Runs with PET-OMAD-S in UPET determine at which biaxial strain in the (001) plane the minimum optical phonon frequency of ZrHfO4 (Pc) equals 130.8 cm⁻¹, within 2.0 cm⁻¹. The available runs cover -2.4, -1.6, -0.8 and 0 % and no other settings.

Starting at 0 %, the calculation gives 100.4 cm⁻¹. The opening run at the extreme setting falls short of the target. This leaves settings on one side only, and −1.6 % comes next, with a result of 125.1 cm⁻¹. Continuing in the same direction, we run at −2.4 %, which returns 130.5 cm⁻¹. The result matches the target of 130.8 cm⁻¹ within the tolerance, and the search stops after three runs.